**A target maximum zone-centre phonon frequency without LO shift among crystals of two elements**

The question was which of 12 crystals of two elements reaches a maximum zone-centre phonon frequency without LO shift of 435 cm⁻¹ within 20 cm⁻¹, and we answered it by calculating one candidate at a time with PBE in Quantum ESPRESSO.

We already had the mean atomic mass of each candidate, listed here.

| candidate | structure | mean atomic mass (u) |
|---|---|---|
| Li2O | Pn-3m | 10 |
| TiC | zinc blende | 30 |
| CoSi | P2_13 | 44 |
| LuAu | CsCl type | 186 |
| MgTe | wurtzite | 76 |
| LaI3 | P6_3/m | 130 |
| TeO3 | R-3c | 44 |
| VN | WC type | 32 |
| SiGe | NiAs type | 50 |
| TaC | rock salt | 96 |
| Li2O | antifluorite | 10 |
| NaPb3 | Cu3Au type | 161 |

Earlier results for crystals of two elements show that those with a higher mean atomic mass mostly have a lower maximum zone-centre phonon frequency without LO shift, which guides the choice among these candidates.

A first calculation for SiGe yields a maximum zone-centre phonon frequency without LO shift of 254 cm⁻¹. The value is below the target, and the next candidate therefore has a lower mean atomic mass. For Li2O (Pn-3m), with 10 u, the result is 719 cm⁻¹. Joining the last two results by a straight line suggests a mean atomic mass of roughly 34 u. The closest remaining candidate is VN, at 32 u, which yields 584 cm⁻¹. The result exceeds the target, so the next choice was CoSi, with its higher mean atomic mass of 44 u. It gives 422 cm⁻¹. This lies within the tolerance around the target of 435 cm⁻¹, so this crystal is the one sought, found after four runs.